The aim here is to find the pressure at which the density of Hg2TeSe (R3m) comes to 7.978 g/cm³, within 0.040 g/cm³. Each step is a PBE+D3 calculation run in CP2K. Calculations are available only at 0, 1.5, 3 and 6 GPa, so the answer has to be one of these settings.

The search opens with a run at 3 GPa, which gives 8.211 g/cm³. The value so far is too high. Since pressure raises the density, the next setting to try is 0 GPa, which gives 7.730 g/cm³. A linear estimate based on the last two results gives about 1.5 GPa. The closest setting available is 1.5 GPa, and there the result is 7.985 g/cm³. That is close enough to 7.978 g/cm³, and the search stops after three runs.